We search for the pressure that brings the change in volume per atom of SiGe3 (P-4m2) to -2.87 % within 0.30 %, using PET-OMat-S in UPET 0.3.1. The available runs cover 2, 4, 6 and 8 GPa and no settings in between.

Starting at 8 GPa, the result is -9.49 %. The search opens at the extreme end of the range, and the result there is too low. That leaves settings on one side only. We run 4 GPa next and obtain -5.35 %.

The linear estimate from the last two runs puts the target near 1.6 GPa. We run the closest setting, 2 GPa, and get -2.86 %. The result lies within the tolerance, which ends the search after three runs.

The table below lists every run described above, in the order we made them.

| pressure (GPa) | change in volume (%) |
|---|---|
| 8 | -9.49 |
| 4 | -5.35 |
| 2 | -2.86 |